Adjustment of biaxial strain in the (001) plane to set the density of states near the Fermi level of MnCoNiPt (Pmmm)

Calculations with LDA in FLEUR were used to find the biaxial strain in the (001) plane giving MnCoNiPt (Pmmm) a density of states near the Fermi level of 1.25 states/eV per atom, within 0.01 states/eV per atom. These calculations used structures relaxed previously with PBEsol. No runs were possible between or beyond the listed settings, which were -1.5, 0, +1.5 and +3 %.

The run at 0 % came first and gave 1.21 states/eV per atom. The value was too low. With only one run, the direction was unknown, so a second run followed at +3 %, giving 1.31 states/eV per atom.

A linear estimate from the last two runs put the target at about +1.2 %. The run was made at +1.5 %, the nearest available, and gave 1.25 states/eV per atom. This was within the tolerance, and the search ended after three runs.

All runs described above are listed below in the order in which they were made.

| strain (%) | DOS within 0.2 eV of the Fermi level (states/eV per atom) |
|---|---|
| 0 | 1.21 |
| 3 | 1.31 |
| 1.5 | 1.25 |